Search over strain along [110] under uniaxial stress for Al2SbAs (P-4m2). Goal: transverse strain -0.65 % ± 0.07 %. Each run uses PBEsol in Quantum ESPRESSO 7.5. The available settings are limited to -2, -1, +1 and +2 %.

At -1 % the result is 0.34 %. The value is too high. Since a crystal that is stretched in one direction usually shrinks across it, the next setting is +1 %, which gives -0.33 %. By a linear estimate the target lies at about +2.0 %. The next run is at the nearest available setting, +2 %: -0.65 %. The result lies within tolerance. Total: three runs.